Finding the share of Ti replaced by Ta that gives TiS2 (sheet) a wanted density of states near the Fermi level

At which share of Ti replaced by Ta does TiS2 (sheet) have a density of states near the Fermi level of 0.139 states/eV per atom, within 0.010 states/eV per atom? We answer this question with r2SCAN calculations in VASP. For this question, the available settings are 0, 6.25, 11.11 and 25 %, and we cannot compute any values in between.

We start at 6.25 % and obtain 0.307 states/eV per atom. This is too high, and one run does not show which way to move, so we make a second run at 25 %. It gives 0.410 states/eV per atom.

Since the last step moves the result away from the target, we turn around and run at 0 %. It yields 0.140 states/eV per atom. The search stops here, with three runs in total, because this value matches 0.139 states/eV per atom closely enough.

To keep track of the steps, the table below sets out every run in the order in which it happens.

| share replaced (%) | DOS within 0.4 eV of the Fermi level (states/eV per atom) |
|---|---|
| 6.25 | 0.307 |
| 25 | 0.410 |
| 0 | 0.140 |